### A worked search: matching a target mean nearest-neighbour distance among crystals of space group I4mm

Using PET-OMat-S in UPET 0.3.1, we calculate the mean nearest-neighbour distance of one candidate at a time, looking among 9 crystals of space group I4mm for one that gives 2.1384 Å within 0.0300 Å.

Here is the mean atomic mass of each candidate, known before the search begins.

| candidate | mean atomic mass (u) |
|---|---|
| KNaCoF4 | 28.1 |
| Zr4Ti4CuAg3 | 78.6 |
| CoNiCu | 60.4 |
| SnPb4Te2S3 | 129.9 |
| CuAgSn | 96.7 |
| TaNbSe5 | 95.5 |
| NiRhRu | 87.6 |
| HfCrRuN3 | 62.3 |
| Cs2ScInBrCl5 | 68.3 |

A useful pattern from earlier results: among crystals of space group I4mm, a higher mean atomic mass mostly comes with a larger mean nearest-neighbour distance. We will use this as a guide.

Our first calculation is for TaNbSe5, with a result of 2.4580 Å. We are above the target, so we go to Cs2ScInBrCl5, whose mean atomic mass of 68.3 u is lower. This gives 2.8637 Å. This is a reminder that a rule of thumb can fail: Cs2ScInBrCl5 took us further from the target. The mean atomic mass is not the only factor, so we keep searching. We are above the target, so we go to KNaCoF4, whose mean atomic mass of 28.1 u is lower. This gives 2.1475 Å. This is within the tolerance of the target, so this crystal is the one we were looking for.